### Finding the biaxial strain in the (001) plane that gives NaBiP2Se6 (P2_1) a chosen in-plane stress

At which biaxial strain in the (001) plane does the in-plane stress of NaBiP2Se6 (P2_1) come to -0.26 GPa? The tolerance is 0.02 GPa. To answer this, I ran MACE-MPA-0 calculations in MACE 0.3.16. We were limited to runs at -1, -0.5, +0.5 and +1 %.

The search begins at +0.5 %. Here the result is 0.11 GPa. So far the result is too high. Since more stretching needs more tensile stress, the next setting should be -0.5 %. The run with -0.5 % gives -0.13 GPa. The last two runs define a straight line. This line reaches the target at roughly -1.04 %. The run at the nearest setting, -1 %, gives -0.26 GPa. The result matches -0.26 GPa within the tolerance. So the search stops after three runs.